Problem: find one of 15 crystals that contain gallium with a formation energy of -0.6253 eV/atom, allowing 0.0800 eV/atom. Calculations use SCAN in VASP 6.6.1, one candidate at a time. Earlier calculations give the following values of volume per atom for the candidates.

| candidate | structure | volume per atom (Å³) |
|---|---|---|
| KGaF4 | I-4m2 | 15.3 |
| GaInSbAs | P3m1 | 28.4 |
| GaInSbP | P3m1 | 26.9 |
| GaInSbN | P3m1 | 21.5 |
| Sc3Al3Ga2Pt | P-62m | 17.4 |
| AlGaSbAs | P3m1 | 26.1 |
| Ga2AsN | P3m1 | 16.7 |
| KGaHg2 | F-43m | 25.8 |
| GaB2PN2 | P3m1 | 9.7 |
| Sc3GaC | Pm-3m | 17.9 |
| GaIn3As3N | Pm | 23.2 |
| GaAlP2 | P3m1 | 20.3 |
| GaPb | I-4m2 | 25.2 |
| AlGa2In3As6 | P31m | 25.5 |
| Y2Sc5GaN8 | C222 | 12.1 |

Earlier results for crystals that contain gallium show that those with a larger volume per atom mostly have a higher formation energy. This guides the choice of the next candidate.

We begin with GaInSbP and obtain -0.2335 eV/atom. This result is too high. A crystal with a smaller volume per atom is tried next. That is GaPb, with a volume per atom of 25.2 Å³. It gives 0.1814 eV/atom. The rule of thumb fails for GaPb: its result is further from the target. The volume per atom does not account for everything, so the search goes on. As the result is above the target, GaAlP2 was chosen next for its smaller volume per atom (20.3 Å³). This gives -0.5954 eV/atom. The search therefore ends with this crystal.